# Picking a crystal by its surface energy: a look at films that contain tantalum

Among 11 films that contain tantalum, we calculate the surface energy of one candidate at a time with SevenNet-0 in SevenNet 0.13.0, looking for one within 0.07 J/m² of 0.87 J/m².

The table below collects the mean nearest-neighbour distance of each candidate, taken from earlier calculations.

```
candidate	crystal structure	film	mean nearest-neighbour distance (Å)
TaCo3(0001)	R-3m	4.1 Å	2.49
TaSi2(001)	I4/mmm	8.2 Å	2.64
TiTa2(0001)	P-3m1	8.5 Å	2.69
TaW2MoN4(11-20)	P3m1	5.8 Å	2.06
TaNi3(100)	Pmmn	6.4 Å	2.50
Ta2C(10-10)	CdI2 type	10.7 Å	2.16
TaW2Mo2(110)	I4/mmm	6.8 Å	2.65
NaTaN2(11-20)	R-3m	6.2 Å	2.08
TaWMo(100)	I4mm	9.5 Å	2.70
TaAlNiRu(110)	P4mm	6.4 Å	2.53
BaTaSbO6(11-20)	P312	8.1 Å	2.03
```

The choice is guided by a pattern seen earlier in films that contain tantalum. Those whose mean nearest-neighbour distance is larger mostly have a higher surface energy. The first candidate is TaCo3(0001), with a surface energy of 2.03 J/m². The value lies above the target. A crystal with a smaller mean nearest-neighbour distance should help, so Ta2C(10-10) (2.16 Å) is next, giving 3.13 J/m². Contrary to the rule of thumb, Ta2C(10-10) takes us further from the target. The mean nearest-neighbour distance is clearly not the whole story, but the search continues. Since the value is too high, we pick a candidate with a smaller mean nearest-neighbour distance. That is BaTaSbO6(11-20), at 2.03 Å, which yields 0.86 J/m². This is the crystal we were looking for.